Selecting among crystals of space group P6/mmm by density of states near the Fermi level

Which of 10 crystals of space group P6/mmm has a density of states near the Fermi level of 0.236 states/eV per atom, within 0.020 states/eV per atom? We answer this by calculating the density of states near the Fermi level of one candidate after another with LDA in GPAW. All structures used here were relaxed beforehand with PBE.

The table below gives the known mean atomic mass for every candidate.

```json
[
  {"candidate": "ScH2Cl", "mean atomic mass (u)": 21},
  {"candidate": "PtGe2", "mean atomic mass (u)": 113},
  {"candidate": "BaP2", "mean atomic mass (u)": 66},
  {"candidate": "LuCo3P2", "mean atomic mass (u)": 69},
  {"candidate": "Zn2Bi", "mean atomic mass (u)": 113},
  {"candidate": "ScCo3B2", "mean atomic mass (u)": 41},
  {"candidate": "SnC6", "mean atomic mass (u)": 27},
  {"candidate": "BaSb2", "mean atomic mass (u)": 127},
  {"candidate": "InC6", "mean atomic mass (u)": 27},
  {"candidate": "BaAs2", "mean atomic mass (u)": 96}
]
```

The choice of candidates follows a trend from earlier results for crystals of space group P6/mmm: a higher mean atomic mass mostly comes with a higher density of states near the Fermi level. For ScH2Cl, the first candidate, the density of states near the Fermi level comes out as 0.098 states/eV per atom. Being below the target, the result calls for a higher mean atomic mass. The next candidate, ScCo3B2 at 41 u, gives 0.550 states/eV per atom. The value is too high. We therefore turn to SnC6, whose mean atomic mass is lower at 27 u, and obtain 0.254 states/eV per atom. This crystal is therefore the one sought, found after three runs.